## Finding a wanted formation energy among crystals of the NiAs type

In this section I look among 10 crystals of the NiAs type for one whose formation energy is -0.4308 eV/atom, to within 0.0500 eV/atom. Each candidate was calculated in turn with PW91, using GPAW.

The following table summarises the mean nearest-neighbour distance of each candidate, taken from calculations carried out earlier.

```
candidate  mean nearest-neighbour distance (Å)
ZnSe                                      2.69
GaN                                       2.16
AlCu                                      2.52
NbCu                                      2.49
CuSn                                      2.64
GaSe                                      2.78
ScTe                                      2.95
NiSb                                      2.61
YTe                                       3.10
LuTe                                      3.04
```

For crystals of the NiAs type, previous results indicate that the formation energy is mostly lower when the mean nearest-neighbour distance is larger. This tells me which candidate to take next. I began with NiSb, for which the formation energy comes out as -0.2656 eV/atom. Since the value exceeds the target, the next candidate should have a larger mean nearest-neighbour distance. I chose ZnSe (2.69 Å) and obtained -0.4060 eV/atom. I stop here, since this crystal meets the target of -0.4308 eV/atom.